# Screening of crystals of space group F-43m by mean nearest-neighbour distance

The question is which of 16 crystals of space group F-43m has a mean nearest-neighbour distance of 2.49 Å, within 0.03 Å. Candidates were calculated one after another with MACE-MPA-0 using MACE 0.3.16. The candidates are listed below together with their known mean atomic mass.

| candidate | mean atomic mass (u) |
|---|---|
| NbCo4W | 85.4 |
| SrZrFe4 | 67.0 |
| BaCaLaAsO6 | 48.7 |
| TiNbCo4 | 62.8 |
| LiCuRhBi | 95.6 |
| MgZnAl4Se8 | 59.2 |
| AlCu2Ag | 65.5 |
| Li2AgBi | 82.7 |
| InCuIr4O8 | 76.8 |
| Mg4TiSiO8 | 21.5 |
| Cr4InCuS8 | 45.9 |
| LiMgPdSn | 64.1 |
| KBaTiNbO6 | 41.3 |
| Li5PO | 11.7 |
| AlCo4W | 74.4 |
| Mn2FeSb | 71.9 |

Earlier results for crystals of space group F-43m show that those with a higher mean atomic mass mostly have a larger mean nearest-neighbour distance. This relation was used to guide the choice of candidates.

1. For Cr4InCuS8, the first candidate, the calculation gave 2.40 Å.
2. This result is too low, so a candidate with a higher mean atomic mass was taken next: BaCaLaAsO6, with a mean atomic mass of 48.7 u. It gave 2.13 Å.
3. Contrary to expectation, the result for BaCaLaAsO6 lies further from the target, so the mean atomic mass alone is not decisive. Further candidates were then calculated. As the value fell short of the target, InCuIr4O8, whose mean atomic mass is higher at 76.8 u, was calculated next and gave 2.09 Å.
4. The calculation for InCuIr4O8 contradicted the rule of thumb by moving away from the target. Other factors besides the mean atomic mass are therefore involved, and the search was continued. A crystal with a higher mean atomic mass was needed after this low value, and LiCuRhBi, at 95.6 u, was calculated, giving 2.77 Å.
5. A straight line through the last two results indicates a mean atomic mass near 87.9 u. Among those left, NbCo4W (85.4 u) is nearest and gave 2.49 Å.

The search was accordingly concluded, this crystal being the one that was looked for.